At which pressure does InSb (zinc blende) reach a density of 5.63 g/cm³, within 0.03 g/cm³? Runs with r2SCAN in VASP answer this. We can compute at 0, 1, 2 and 3 GPa, and at no setting in between.

The first calculation, at 0 GPa, returns 5.57 g/cm³. As pressure raises the density, a value that is too low calls for a step toward 1 GPa. That run gives 5.70 g/cm³. 0 GPa and 1 GPa are adjacent settings whose results enclose 5.63 g/cm³. Neither is within tolerance, so the search stops without a match. 0 GPa is nearer, at 5.57 g/cm³. By linear interpolation the target would be reached at about 0.5 GPa.